# Finding the share of Al replaced by In that gives Al2O3 (R-3c) the wanted band gap

For Al2O3 (R-3c), I look for the share of Al replaced by In that brings the band gap to 6.331 eV, with a tolerance of 0.200 eV. Each run is a revPBE+D3(BJ) calculation in GPAW. Before these calculations, I relaxed the crystal structures with PBEsol. The settings at which I am able to carry out runs are 0, 25, 50, 75 and 100 %.

I start with a run at 75 % and obtain 1.902 eV.

The value is too low. With only one run I cannot tell in which direction to move, so I try 50 % next and obtain 2.578 eV.

The last step went the right way but not far enough, so I go further, to 0 %. It gives 6.213 eV.

This result lies within the tolerance of the target value, so no further run is needed.

The table below lists all the runs I have just described, in the order in which I made them.

| share replaced (%) | band gap (eV) |
|---|---|
| 75 | 1.902 |
| 50 | 2.578 |
| 0 | 6.213 |